**Finding the biaxial strain in the (100) plane that gives MnFeCoPt (Pmmm) a chosen maximum atomic spin moment**

Calculations with PBEsol in Quantum ESPRESSO 7.5 are used to find the biaxial strain in the (100) plane at which MnFeCoPt (Pmmm) has a maximum atomic spin moment of 2.639 μB. A deviation of up to 0.007 μB is accepted. A run can be set up at -1, -0.5, 0, +0.5 and +1 %, but not at any other setting.

At +1 %, the first value is 2.773 μB.

An end setting was tried first, and the value it gave lies above the target. The remaining candidates are therefore all on one side. 0 % is next and yields 2.706 μB.

Drawing a straight line through the last two results puts the target near −1.00 %. The next run is at −1 %, the nearest setting available, and gives 2.641 μB.

That meets the target within the tolerance, so the search finishes with three runs.